Calculations with PET-OMAD-S in UPET were used to determine at which biaxial strain in the (11-20) plane the density of AlN (wurtzite) came to 3.344 g/cm³, within 0.005 g/cm³. Runs could be performed only at -2.25, -1.5, -0.75 and 0 %.

A first run was made at -1.5 % and gave 3.317 g/cm³.

Because stretching a crystal usually lowers its density, and the value obtained so far was too low, the appropriate next setting was -2.25 %. It gave 3.347 g/cm³.

The search was therefore finished, having reached 3.344 g/cm³ within the tolerance.